### Locating a chosen band gap among crystals of space group P2

Which of 10 crystals of space group P2 reaches a band gap of 3.272 eV, within 0.200 eV? We answer by computing candidates in turn with PBE in GPAW.

The following table lists the formation energy of every candidate from earlier calculations.

\begin{tabular}{lr}
\hline
candidate & formation energy (eV/atom) \\
\hline
Si2GeSn3O12 & -1.8212 \\
SiGeO4 & -2.1081 \\
NiPt & -0.0514 \\
HfSiGeSe6 & -0.3534 \\
ZrHfTiGeO8 & -2.8330 \\
Hf2WSiO8 & -2.6552 \\
Fe2WMoO8 & -1.7080 \\
TaVMoSi6 & -0.4526 \\
LuYTa2O8 & -3.2212 \\
MgCdWMoO8 & -2.0547 \\
\hline
\end{tabular}

In earlier results for crystals of space group P2, a higher formation energy usually accompanies a smaller band gap. Candidates are chosen with this in mind. We compute TaVMoSi6 first and obtain 0.000 eV. The result undershoots. A lower formation energy should help, so we take Hf2WSiO8 (−2.6552 eV/atom). It returns 0.000 eV. The value lies below the target, so we move to a lower formation energy. LuYTa2O8 has −3.2212 eV/atom and gives 4.111 eV. A linear estimate from the last two results suggests a formation energy near −3.1057 eV/atom. The closest remaining candidate is ZrHfTiGeO8, with −2.8330 eV/atom. Its result is 3.026 eV. A total of four runs did not yield the wanted crystal. The search rule, together with these results, points to a formation energy between −3.2212 eV/atom and −2.8330 eV/atom. None of the untried candidates has a formation energy within these bounds. The result closest to the target was that of ZrHfTiGeO8, at 3.026 eV.